Which of 13 crystals of space group P3m1 has an effective electron mass of 0.374 mₑ, within 0.030 mₑ? To answer this, I calculated the effective electron mass of one candidate after another with PBEsol in VASP 6.6.1. For reference, the candidates and their minimum direct gap, known from earlier calculations, are:

| candidate | minimum direct gap (eV) |
|---|---|
| YAlB2N4 | 1.38 |
| Be3HgTe2S2 | 0.60 |
| CaMgO2 | 2.88 |
| CaZn2Cd3S6 | 1.38 |
| SrZn2AsP | 0.54 |
| ZnCd2HgS4 | 0.58 |
| Mg3CdTeS3 | 0.89 |
| Rb2KNb3O9 | 2.51 |
| CaMg2AsP | 1.96 |
| MgBeCd2Te4 | 1.22 |
| BeHgS2 | 0.76 |
| Cu2AuI3 | 0.51 |
| MgZn6HgS8 | 1.09 |

To choose among the candidates, I relied on earlier results for crystals of space group P3m1: in these, the effective electron mass is mostly larger where the minimum direct gap is larger. For the first candidate, Mg3CdTeS3, the calculation gives 0.204 mₑ. Because this is too low, I picked MgBeCd2Te4 next, with a larger minimum direct gap (1.22 eV). The calculation yields 0.118 mₑ. Contrary to expectation, MgBeCd2Te4 ends up further from the target, a reminder that the minimum direct gap is not all that counts. I continued from this point. Since the result falls short of the target, the next candidate has a larger minimum direct gap. I took CaMg2AsP (1.96 eV) and obtained 0.381 mₑ. That is within the tolerance of the target, and I stopped the search at this crystal.